We want to know at what biaxial strain in the (001) plane the volume per atom of NiPdSiGe (Pmn2_1) comes to 14.13 Å³, give or take 0.02 Å³. To find out, we run MACE-MPA-0 in MACE. Calculations are limited to this set: -3, -2, -1 and 0 %.

Our starting point is 0 %, with a result of 14.27 Å³. The result so far is too high. Since stretching a crystal usually gives it more volume, the next run uses -2 %, which gives 14.02 Å³.

From the last two runs, a linear estimate puts the target at roughly -1.1 %. We run at -1 %, as close as we can get, and obtain 14.14 Å³. That falls within the tolerance, so the search is finished.